Which of 10 crystals of space group Amm2 that contain rhenium has a formation energy of -0.125 eV/atom, within 0.020 eV/atom? Candidates are calculated one by one with PET-OMat-S in UPET. For each candidate, earlier calculations have already given the mean nearest-neighbour distance:

```
candidate    mean nearest-neighbour distance (Å)
Th2FeReB8                                 2.0110
TaReMoP3                                  2.4699
LaYRe4Si2C2                               2.2295
Y2Re4SiGeC2                               2.2168
TaRe2WP4                                  2.4564
Y2GaRe4GeC2                               2.2275
Co3Pt2Re3                                 2.5959
Mn3Pt2Re3                                 2.5459
Y2Re4GeSnC2                               2.2429
Fe3Pt2Re3                                 2.5711
```

For crystals of space group Amm2 that contain rhenium, a larger mean nearest-neighbour distance has mostly come with a higher formation energy in earlier results, and the choice uses this.

1. The first candidate is Co3Pt2Re3. Its formation energy comes out as -0.038 eV/atom.
2. Above target, so Mn3Pt2Re3 is chosen for its smaller mean nearest-neighbour distance of 2.5459 Å. It yields -0.148 eV/atom.
3. The last two points suggest, on a straight line, a mean nearest-neighbour distance of about 2.5564 Å. With 2.5711 Å, Fe3Pt2Re3 is the closest remaining choice, giving -0.080 eV/atom.

In total, three runs were made. Following the rule that guided the search, the results point to a mean nearest-neighbour distance between 2.5459 Å and 2.5711 Å. No untried candidate has a mean nearest-neighbour distance there. The closest one was Mn3Pt2Re3, at -0.148 eV/atom. This ends the search without a match.